The strain along [0001] under uniaxial stress is sought at which SiO2 (P6_3/mmc) has a band gap of 7.081 eV within 0.005 eV. Each run is an HSE06@PBE calculation in GPAW 26.7.0. Structures had been relaxed with PBEsol before these calculations. Runs can be performed at -0.8, 0, +0.8 and +1.6 % and at no other setting.

The search begins at 0 %, giving 7.169 eV. The value is too high. With only one run, the direction is unknown, so -0.8 % is tried next and gives 7.178 eV.

Turning to the other side, a run at +0.8 % gives 7.128 eV. The last two runs, joined by a straight line, reach the target at about +2.30 %. The run at +1.6 %, the nearest setting, yields 7.078 eV. The result is within the tolerance, so the search stops here, after four runs.